**Finding the pressure at which InTlSeS (P4/mmm) reaches a target Fermi velocity**

At which pressure does the Fermi velocity of InTlSeS (P4/mmm) reach 7.568 ×10⁵ m/s, within 0.020 ×10⁵ m/s? This question is answered by calculations with PBE in GPAW 26.7.0. The setup permits calculations at 0, 0.5, 1 and 2 GPa, and no other values can be chosen.

A first calculation is made at 0 GPa. The result is 7.251 ×10⁵ m/s.
An extreme setting was tried first. Its result falls short of the target, which leaves settings on one side only. Next: 0.5 GPa, with 7.333 ×10⁵ m/s.
A straight line through the last two runs reaches the target at about 1.93 GPa. The nearest available setting is 2 GPa, which gives 7.581 ×10⁵ m/s.
The result falls within the tolerance, and the search stops after three runs.